Calculations with PBE in SIESTA 5.4.2 determine at which biaxial strain in the (001) plane the volume per atom of Cd3Ni3Au2 (Pmmm) reaches 15.985 Å³ within 0.010 Å³. Computations were restricted to -0.8, 0, +0.8 and +1.6 %.

A first run at 0 % gives 16.090 Å³. Because stretching a crystal usually gives it more volume, a value that is too high calls for −0.8 %. This gives 15.991 Å³. This lies within tolerance, so the search stops after two runs.